I look for the pressure that gives Cd2SnTeSe2 (P3m1) a lattice parameter c of 9.71 Å, within 0.01 Å. Method: LDA, run in SIESTA 5.4.2. My choice is limited to 0, 1.5, 3, 4.5 and 6 GPa.

First run, at 4.5 GPa: 9.77 Å. Current result: too high. Because pressure usually shortens the lattice parameters, the next setting is 6 GPa. It gives 9.71 Å. That meets the target of 9.71 Å, and I end the search.